BN (zinc blende): share of B replaced by Al required for a specified density

This search looks for the share of B replaced by Al that brings the density of BN (zinc blende) to 3.46 g/cm³, to within 0.01 g/cm³, using rev-vdW-DF2 calculations in CP2K 2026.2. Only the settings 0, 25, 50, 75 and 100 % are supported for runs.

A first calculation at 100 % gives 3.21 g/cm³.
Only settings on one side of the first run remain, since that run sat at the end of the range and fell below the target. Running 75 % gives 3.28 g/cm³.
The linear estimate from the last two runs is about 11 %. The run at 0 %, the closest available setting, gives 3.46 g/cm³.
The target of 3.46 g/cm³ is met within the tolerance after three runs.